# Finding the biaxial strain in the (001) plane at which SiGe (Iba2) reaches a target density

The task is to bring the density of SiGe (Iba2) to 4.086 g/cm³, within 0.010 g/cm³, by changing the biaxial strain in the (001) plane. Each run is a MACE-MPA-0 calculation in MACE 0.3.16. We can only run the calculation at 0, +1.2, +2.4 and +3.6 %. No other settings are available.

The first setting is 0 %. It gives 4.217 g/cm³. From physics we know that stretching a crystal usually lowers its density. The current value is too high, so we move to +2.4 %. The result is 4.087 g/cm³. The value matches 4.086 g/cm³ within the tolerance, and no further run is needed.